Finding the biaxial strain in the (001) plane that gives TaVP2 (C2) a chosen mean nearest-neighbour distance

We seek the biaxial strain in the (001) plane at which TaVP2 (C2) has a mean nearest-neighbour distance of 2.4142 Å, to within 0.0007 Å, and determine it with r2SCAN calculations in VASP. We are restricted to the settings -1, -0.5, 0, +0.5 and +1 %, since these are the only ones for which calculations can be run.

We begin at 0 % and obtain 2.4246 Å.

It helps here to recall that stretching a crystal usually moves its atoms apart. The value obtained so far is too high, so the next run uses -1 %, on the side this indicates, and yields 2.4138 Å. This is close enough to the target, and no further run is needed.